Search among crystals that contain nickel for a target elastic constant C13

The question is which of 14 crystals that contain nickel has an elastic constant C13 of 224.4 GPa, within 6.0 GPa. The elastic constant C13 is calculated with r2SCAN in VASP 6.6.1, one candidate at a time. The following table gives the formation energy of the candidates. These values come from earlier calculations.

| candidate | structure | formation energy (eV/atom) |
|---|---|---|
| AlNi | CsCl type | −0.6985 |
| Co3NiSi4 | R3 | −0.4866 |
| NbAl5Ni2 | I4/mmm | −0.5702 |
| K2NiCl4 | P4/mmm | −1.6166 |
| NiSe | NiAs type | −0.2726 |
| AlNi | R-3m | −0.4185 |
| NiPt2Sn | P4/mmm | −0.3513 |
| SrNi2O6 | P-31m | −1.1886 |
| NiPd2Sn | P4/mmm | −0.3369 |
| Ni4W | I4/m | −0.0601 |
| NiO | R-3m | −1.2039 |
| NiSi | P4/mmm | −0.2581 |
| NiAu2Sn | P4/mmm | 0.0605 |
| NiRu | P4/mmm | 0.1803 |

Earlier results cover crystals that contain nickel. Within this group, the elastic constant C13 is mostly higher when the formation energy is higher. This trend guides the next choice.

1. First, NiSe is tried. Its elastic constant C13 is 91.8 GPa.
2. The value lies below the target. So the next candidate should have a higher formation energy. NiRu is chosen, at 0.1803 eV/atom. Its result is 221.8 GPa.

This is the crystal looked for. The search concludes.